### Finding the biaxial strain in the (001) plane that gives CaMnFeP2 (I-4m2) a chosen in-plane stress

At which biaxial strain in the (001) plane does the in-plane stress of CaMnFeP2 (I-4m2) reach −5.487 GPa, to within 0.600 GPa? Calculations with WC in SIESTA are used to find out. Only the settings -2, -1, +1 and +2 % are available for calculation.

We begin at +1 %, which gives 2.935 GPa. The current value is too high. It is known that more stretching needs more tensile stress, so the appropriate next step is −2 %, for which the value is −5.821 GPa. Since this is close enough to −5.487 GPa, the search ends at this point. An interpolation between the runs puts the point of exactly −5.487 GPa at roughly −1.89 %.